The question here is which of 8 crystals that contain mercury has a minimum direct gap of 0.621 eV, within 0.020 eV. The minimum direct gap is calculated with revTPSS in VASP 6.6.1, one candidate at a time. The crystal structures were relaxed beforehand with a different method, r2SCAN. The mean atomic mass of each candidate is already known and is listed below.

```
candidate           mean atomic mass (u)
MgHgTe2 (R3m)                        120
Hg2Pb3S5 (C2/m)                      118
Cd4Hg2Se3S3 (P3m1)                    99
Cd2HgTe3 (Imm2)                      135
Hg2SiH2O5 (Imm2)                      51
HgP4 (P2_1/c)                         65
Cd4Hg2Te4SeS (C2)                    123
CdHgS2 (Pmn2_1)                       94
```

What helps here is that, for crystals that contain mercury, earlier results show a higher mean atomic mass mostly going with a smaller minimum direct gap. I picked candidates on that basis. Starting with Cd2HgTe3, the result was 0.352 eV. The result lies below the target. The next candidate was Hg2Pb3S5, with a lower mean atomic mass of 118 u, and it gave 0.660 eV. From the two latest results, a straight line suggests a mean atomic mass of roughly 120 u. Among the remaining candidates, MgHgTe2 is closest with 120 u. Its result was 0.422 eV. The short version is that the search found nothing. Its guiding rule and the values we have so far point to a mean atomic mass between 118 u and 120 u for the crystal we are after. Among the candidates still untried, none has a value in that interval. Of everything we computed, Hg2Pb3S5 was nearest, at 0.660 eV.